# The density of Ni3Sn2Bi2 (Cm) as a function of biaxial strain in the (010) plane

Calculations with MACE-MPA-0 in MACE serve to find the biaxial strain in the (010) plane that brings the density of Ni3Sn2Bi2 (Cm) to 10.00 g/cm³, to within 0.02 g/cm³. Calculations are available only at -3, -2, -1 and 0 %, so the answer must be chosen from these settings.

The search begins at 0 % with a value of 9.91 g/cm³. It is known that stretching a crystal usually lowers its density. The present value is too low, so the search moves to -2 % and obtains 10.12 g/cm³. A straight line through the last two runs reaches the target near -0.9 %. The nearest available setting, -1 %, gives 10.01 g/cm³. This meets the target of 10.00 g/cm³ within the tolerance, and no further runs are needed.